Which of 12 crystals of space group Cmme has a volume per atom of 12.67 Å³, to within 0.20 Å³? The volume per atom is calculated with PBE+U in VASP, one candidate at a time.

The mean atomic mass of each candidate is already known and is given in the table below.

| candidate | mean atomic mass (u) |
|---|---|
| GdZnAlAu2 | 128.71 |
| Ba2CoO3F | 57.23 |
| LaVF6 | 37.98 |
| YCrSi2O7 | 28.10 |
| GdFeGe2O7 | 42.76 |
| CaAl3NiO7 | 24.31 |
| TmVSi2O7 | 35.28 |
| LuCoSi2O7 | 36.55 |
| LaCoSi2O7 | 33.27 |
| CaCoB3O7 | 20.29 |
| K2VCoF8 | 28.34 |
| LaVSn2O7 | 49.02 |

Previous results for crystals of space group Cmme suggest that a higher mean atomic mass generally accompanies a larger volume per atom. The choice of candidate is guided by this.

For the first candidate, K2VCoF8, we obtain a volume per atom of 15.32 Å³.

The result is above the target. The next candidate should have a lower mean atomic mass, and CaCoB3O7, at 20.29 u, gives 8.65 Å³.

Drawing a straight line through the two most recent results, we expect the target near a mean atomic mass of 25.14 u. The closest remaining candidate is CaAl3NiO7, at 24.31 u, which yields 12.58 Å³.

With this result we have found the crystal sought, and the search ends.